Sought: a crystal among 9 crystals of space group P3m1 whose effective hole mass is 3.982 mₑ, within 0.050 mₑ. The effective hole mass is obtained with LDA in GPAW, for one candidate at a time. The crystal structures had been relaxed with r2SCAN+rVV10 before these calculations.

Earlier calculations provide the minimum direct gap of every candidate. The values are shown below.

\begin{tabular}{lr}
\hline
candidate & minimum direct gap (eV) \\
\hline
SnPBr & 1.0 \\
MgZrGe2O5 & 1.2 \\
GeBi3SbTe7 & 0.4 \\
W2Mo2Se7S & 0.7 \\
Ge2BiSbTe5 & 0.5 \\
ScGe2SbS5 & 0.8 \\
ScGe2SbSe5 & 0.7 \\
W4Te7Se & 0.6 \\
InGeBi3Se7 & 0.5 \\
\hline
\end{tabular}

Among crystals of space group P3m1, a larger minimum direct gap has mostly been found together with a larger effective hole mass in earlier results, and the selection was guided accordingly.

The first candidate is GeBi3SbTe7, and its effective hole mass comes out as 0.142 mₑ.

Since the value is too low, a candidate with a larger minimum direct gap is chosen. MgZrGe2O5 (1.2 eV) gives 3.976 mₑ.

The target of 3.982 mₑ is matched within the tolerance by this crystal, and the search was closed after two runs.